Finding the strain along [010] under uniaxial stress that gives ZrHfN2 (C2/m) the wanted density

The question here is what strain along [010] under uniaxial stress brings the density of ZrHfN2 (C2/m) to 10.46 g/cm³, to within 0.01 g/cm³. Calculations with PBE in the unnamed code answer it. The settings we could run are -3.6, -2.4, -1.2 and 0 %. Nothing in between was computed.

The first calculation, at 0 %, gives 10.35 g/cm³. The value so far is too low. Since stretching a crystal usually lowers its density, the next run goes to −1.2 %, which gives 10.40 g/cm³.

A straight line through the last two runs reaches the target at about −2.6 %. The nearest available setting is −2.4 %, which gives 10.46 g/cm³. Close enough to the target of 10.46 g/cm³. Done after three runs.

A summary of each run follows, listed in the order it was done.

| strain (%) | density (g/cm³) |
|---|---|
| 0 | 10.35 |
| −1.2 | 10.40 |
| −2.4 | 10.46 |